Finding the share of Zr replaced by Hf that gives ZrSnS4 (Imma) a wanted volume per atom

Using PBEsol in VASP, the volume per atom of ZrSnS4 (Imma) is calculated at several values of the share of Zr replaced by Hf until it comes to 22.78 Å³, within 0.02 Å³. Only the following settings can be run: 0, 25, 50, 75 and 100 %.

Run 1 is at 0 %. It gives 23.12 Å³.

First run: extreme setting, value too high. Only the settings on one side remain, so 50 % comes next. Result: 22.96 Å³.

Not far enough yet. The next setting, 75 %, lies further in the same direction and gives 22.88 Å³.

The last step went the right way but not far enough, so the next run is at 100 %, further on. It gives 22.79 Å³.

With this, the target 22.78 Å³ is met within the tolerance. The search is complete.